The question considered here is which of 14 crystals that contain potassium has a minimum direct gap of 10.15 eV, within 0.30 eV. The minimum direct gap is calculated for one candidate at a time with G0W0@LDA in ABINIT. Before these calculations, the structures were relaxed with a different method, r2SCAN.

Each candidate is listed below with its mean atomic mass, a quantity already known:

| candidate | structure | mean atomic mass (u) |
|---|---|---|
| CsK2Sb | Heusler | 83 |
| KBr | CsCl type | 60 |
| K2Se | antifluorite | 52 |
| KF | rock salt | 29 |
| KBr | rock salt | 60 |
| K3TeF | Pm-3m | 53 |
| KNaSe | half-Heusler | 47 |
| K2PtC2 | P-3m1 | 59 |
| KCaF3 | cubic perovskite | 27 |
| KZnF3 | cubic perovskite | 32 |
| KTaO3 | cubic perovskite | 54 |
| KNbO3 | R3m | 36 |
| K3SeF | Pm-3m | 43 |
| K2S | antifluorite | 37 |

Among crystals that contain potassium, a higher mean atomic mass has generally gone together with a smaller minimum direct gap in earlier results, and the search makes use of this.

Starting with CsK2Sb, one obtains a minimum direct gap of 1.51 eV. Being too low, this result points to a crystal with a lower mean atomic mass. The choice falls on KNbO3 (36 u), which yields 4.74 eV. A lower mean atomic mass is called for, as the last value was too low. For KCaF3, with a mean atomic mass of 27 u, the calculation gives 10.36 eV. This value agrees with the target of 10.15 eV within the tolerance, so this crystal is the one sought.